**Search over pressure for a set lattice parameter c in Ge4TeSeS2 (I-4m2)**

The target is a lattice parameter c of 10.944 Å for Ge4TeSeS2 (I-4m2), with a tolerance of 0.040 Å. The setting varied is pressure. Each run is a MACE-MPA-0 calculation in MACE. Runs are available only at 0, 2, 4 and 8 GPa.

The first run, at 0 GPa, gives 11.264 Å. So far the result is too high. Since pressure usually shortens the lattice parameters, the search moves to 2 GPa. The value there is 11.149 Å.

A linear estimate from the last two runs puts the target near 5.6 GPa. The run is made at 4 GPa, the closest available setting. The result is 11.045 Å. The last change moved the value the right way. Going further, to 8 GPa, gives 10.865 Å. The search ends without a match. The target of 10.944 Å falls between the results for the neighbouring settings 4 GPa and 8 GPa. Neither result is within the tolerance. The best is 8 GPa, with 10.865 Å. A straight line between them would reach the target at about 6.2 GPa.